Using UPET with PET-OMat-S+D3(BJ), we locate the pressure at which CaMgF4 (Cmc2_1) reaches a mean nearest-neighbour distance of 1.977 Å to within 0.004 Å. The available settings are limited to 0, 4, 8 and 16 GPa.

The first run, at 0 GPa, gives 2.031 Å. The current value is too high. Since pressure usually brings the atoms closer together, the next run uses 8 GPa and gives 1.977 Å. The search therefore ends after two runs, since the result falls within the tolerance.